We have 10 crystals that contain bismuth and want the one whose effective electron mass is 0.283 mₑ, within 0.020 mₑ. Each candidate gets its own r2SCAN calculation in the unnamed code, one after another.

From earlier calculations we already know the minimum direct gap of each candidate, which is listed here:

```
candidate	structure	minimum direct gap (eV)
YBiTeO2	I4mm	1.808
TaNb2BiO10	Amm2	1.969
NaHf2BiO6	R3	3.771
In3BiS6	P2_1/m	2.010
Ca2NbBiO6	Amm2	3.614
LiBiO3	R-3	1.949
HfPbBi2O6	Pmm2	1.502
LuBiO4	C2/c	1.062
LaSc2BiO6	P-3m1	2.615
BiPO4	Cmcm	4.647
```

So, going by earlier results for crystals that contain bismuth, a larger minimum direct gap mostly means a larger effective electron mass, and that is how the candidate is chosen.

The first calculation is for NaHf2BiO6, and the result is 0.576 mₑ. The result is too high, so a crystal with a smaller minimum direct gap comes next: LaSc2BiO6, with a minimum direct gap of 2.615 eV. It gives 0.539 mₑ. The value lies above the target. A crystal with a smaller minimum direct gap should help, so LuBiO4 (1.062 eV) is next, giving 0.291 mₑ. That settles it: this crystal is the one we were looking for.